Tuning the minimum direct gap of TaNbO5 (Pm) by biaxial strain in the (001) plane

At which biaxial strain in the (001) plane does the minimum direct gap of TaNbO5 (Pm) reach 2.08 eV, within 0.03 eV? I answer this question with calculations using PBE in CP2K 2026.2. The geometries come from an earlier relaxation with PBEsol. The available data are limited to the settings 0, +1, +2 and +3 %.

At 0 %, the starting point, the result is 2.46 eV. I began at one end of the range of settings, and the result there was too high. All remaining candidates lie on the opposite side, so the second run uses +1 %. It gives 2.21 eV.

The direction was right, the distance too small. Going on to +3 %, I find 1.96 eV. The straight line through the previous two results meets the target near +2.0 %. I chose +2 % as the closest setting and obtained 2.08 eV. This meets the target of 2.08 eV within the tolerance, which concludes the search.